At which biaxial strain in the (001) plane does the strain normal to the plane of Ti2NiWSi4 (Pm) reach 3.4 %, within 0.3 %? This section answers the question with PBEsol calculations in VASP. Calculations are available only at -2.4, -1.2, +1.2 and +2.4 %.

Beginning at −1.2 %, the calculation returns 1.6 %. It is known that a crystal that is stretched in a plane usually gets thinner across it. Given a result that is too low, the search continued with −2.4 %, which gave 3.4 %. This satisfies the tolerance around the target 3.4 %, and the search concludes after two runs.